**Finding a target change in volume per atom among bismuth-doped crystals**

Goal: among 16 bismuth-doped crystals, one with a change in volume per atom of 4.6 %, within 0.3 %. I run PBEsol in VASP 6.6.1 on the candidates one after the other. Earlier calculations give the following distances to the site's neighbours for the candidates:

| candidate | crystal structure | defect | mean distance to neighbours (Å) |
|---|---|---|---|
| HgCdTe2 | P-4m2 | Bi-doped, cell of 32 atoms | 3.027 |
| Zn3SeS2 | R3 | Bi-doped, cell of 24 atoms | 2.808 |
| Sr2ZrSnO6 | I4/m | Bi-doped, cell of 30 atoms | 2.728 |
| Mg2MoN2Cl | P-6m2 | Bi-doped, cell of 24 atoms | 2.425 |
| Si3N4 | I-43d | Bi-doped, cell of 28 atoms | 2.165 |
| Pb4TeSe3 | Pm-3m | Bi-doped, cell of 32 atoms | 3.040 |
| Li2TiSiO5 | P4/nmm | Bi-doped, cell of 36 atoms | 2.063 |
| ZrN | NiAs type | Bi-doped, cell of 36 atoms | 2.454 |
| GeTe | R3m | Bi-doped, cell of 32 atoms | 2.968 |
| GeSn2Te4 | P-1 | Bi-doped, cell of 35 atoms | 3.115 |
| CdHgSeS | R3m | Bi-doped, −3% biaxial strain in the (0001) plane, cell of 28 atoms | 2.724 |
| Mg2SiGeN4 | Pc | Bi-doped, cell of 32 atoms | 2.197 |
| Si2GeSnO8 | Pm | Bi-doped, cell of 48 atoms | 2.146 |
| CaLiSb | P4/nmm | Bi-doped, +1% biaxial strain in the (001) plane, cell of 24 atoms | 3.086 |
| Si2GeN4 | Imma | Bi-doped, cell of 28 atoms | 2.183 |
| SiGe2SnO8 | C2 | Bi-doped, cell of 24 atoms | 2.119 |

Previous results for bismuth-doped crystals link a larger distance to the site's neighbours with a smaller change in volume per atom in most cases, and I choose the next candidate with that in mind. First run: Bi-doped ZrN, with a change in volume per atom of 2.0 %. To bring the value up I chose Bi-doped Li2TiSiO5, whose distance to the site's neighbours of 2.063 Å is smaller. Its result is 4.5 %. Good enough: this crystal meets the target, and it took two runs.